The question here is which of 11 antimony-doped crystals that contain sulfur has a substitution energy of 1.484 eV, within 0.050 eV, with the substitution energy calculated for one candidate at a time at the SevenNet-l3i5 level in SevenNet 0.13.0.

For each of the candidates, the change in volume per atom has already been calculated in earlier work, and these values are collected in the table below.

| candidate | crystal structure | defect | change in volume (%) |
|---|---|---|---|
| Ge3TeSeS | Cm | Sb-doped, cell of 24 atoms | 1.00 |
| NaAlTeS | Pmm2 | Sb-doped, cell of 32 atoms | −0.75 |
| Zn3CdSeS3 | R3m | Sb-doped, cell of 32 atoms | 1.08 |
| Mg3Pb4Se4S3 | R3m | Sb-doped, cell of 42 atoms | 1.31 |
| Hg2SeS | P3m1 | Sb-doped, cell of 32 atoms | 1.21 |
| CdZnS2 | P3m1 | Sb-doped, cell of 32 atoms | 2.40 |
| Sn2SeS3 | Ima2 | Sb-doped, cell of 24 atoms | 0.42 |
| Pb4SeS3 | Pmmm | Sb-doped, cell of 32 atoms | 0.63 |
| Mg4TeS3 | P3m1 | Sb-doped, cell of 32 atoms | −0.20 |
| Rb2Sc2Bi2S | I4/mmm | Sb-doped, cell of 35 atoms | −0.22 |
| ZnGeCS | I2_12_12_1 | Sb-doped, cell of 32 atoms | 2.35 |

Earlier results for antimony-doped crystals that contain sulfur point to a common trend: where the change in volume per atom is larger, the substitution energy is mostly higher as well. This relation guided the choice of candidates.

The first calculation, for Sb-doped Sn2SeS3, returns 0.696 eV. Too low a result leads next to Sb-doped Mg3Pb4Se4S3, whose change in volume per atom of 1.31 % is larger, and the calculation gives 1.799 eV. On a linear estimate from the two latest results, the target corresponds to a change in volume per atom of roughly 1.06 %, so Sb-doped Zn3CdSeS3 (1.08 %), the closest of those left, is calculated next and yields 1.789 eV. Too high a result leads next to Sb-doped Pb4SeS3, whose change in volume per atom of 0.63 % is smaller, and the calculation gives 1.477 eV. The crystal thus satisfies the requirement, and the search concluded after four runs.